The search seeks, among 11 point defects in crystals that contain bismuth, one with a maximum gap near the Fermi level of 2.414 eV to within 0.080 eV, calculating each candidate in turn with PBEsol in VASP. The table lists the distance to the site's neighbours of each candidate as obtained in earlier calculations.

| candidate | crystal structure | defect | mean distance to neighbours (Å) |
|---|---|---|---|
| ScBiO3 | R3c | La-doped, cell of 30 atoms | 2.371 |
| Na3BiO4 | P2/c | Zr-doped, cell of 32 atoms | 2.130 |
| Li7BiO6 | R3 | Cl-doped, cell of 28 atoms | 2.406 |
| BiSb3Te6 | – | Ge-doped, sheet, cell of 20 atoms | 2.968 |
| BiSbSe3 | – | Zr-doped, sheet, cell of 35 atoms | 2.713 |
| BiSb3Te5Se | – | 10% P, sheet | 2.638 |
| BiVO4 | I4_1/amd | Cd-doped, cell of 36 atoms | 2.439 |
| AlFeBi2O6 | R3 | Ti-doped, cell of 40 atoms | 2.035 |
| LiPb2BiO6 | R3 | Zr-doped, cell of 30 atoms | 2.108 |
| Bi2SO2 | I4/mmm | P-doped, cell of 25 atoms | 2.583 |
| KBiF6 | P4_2/mcm | Sn-doped, cell of 32 atoms | 1.987 |

The choice is guided by earlier results for point defects in crystals that contain bismuth, in which the maximum gap near the Fermi level is mostly smaller where the distance to the site's neighbours is larger.

The first calculation, of Zr-doped BiSbSe3, yields 0.648 eV. To raise the result, Zr-doped Na3BiO4, with a smaller distance to the site's neighbours of 2.130 Å, is calculated next: 2.439 eV. The search ends here, as this crystal fulfils the requirement.